The question here is which biaxial strain in the (001) plane gives Ta2O5 (Cmmm) a band gap of 2.233 eV, within 0.006 eV. We calculate the band gap with PBE, using Quantum ESPRESSO 7.5. Only the settings -3, -1.5, 0, +1.5 and +3 % are open to us for calculations.

The first run, at 0 %, gives 2.208 eV. Because the result is too low and one run gives no direction, we add a run at +1.5 %, which yields 2.175 eV. A straight line through the last two runs reaches the target at about -1.1 %. The nearest available setting is -1.5 %, which gives 2.235 eV. This meets the target of 2.233 eV within the tolerance, and the search finishes after three runs.